**Matching a wanted volume per atom within crystals of space group R-3m: a computational search**

Among 12 crystals of space group R-3m, we look for a volume per atom of 12.85 Å³, allowing 0.40 Å³. Candidates are calculated one after another with PET-MAD-S 1.6 in UPET 0.3.1.

The mean atomic mass is already known for each candidate and is listed below.

```
candidate   mean atomic mass (u)
NaBrF2                        35
NaScF4                        24
YScGa2N4                      41
Ca3MgC4N8                     19
Y4Ti3SnO14                    38
Zr3HfN4                       64
BaCaF4                        42
MgO                           20
Cd4TeSe3                     102
CdAg4Sb2                     112
Zr2CN                         52
GeP3                          41
```

Since earlier results for crystals of space group R-3m mostly pair a higher mean atomic mass with a larger volume per atom, we choose candidates accordingly.

The first result, for CdAg4Sb2, is 21.77 Å³. The value is above the target. The next candidate should have a lower mean atomic mass. Zr2CN has 52 u, and it gives 12.59 Å³. The search ends here, since this crystal is the one that matches 12.85 Å³.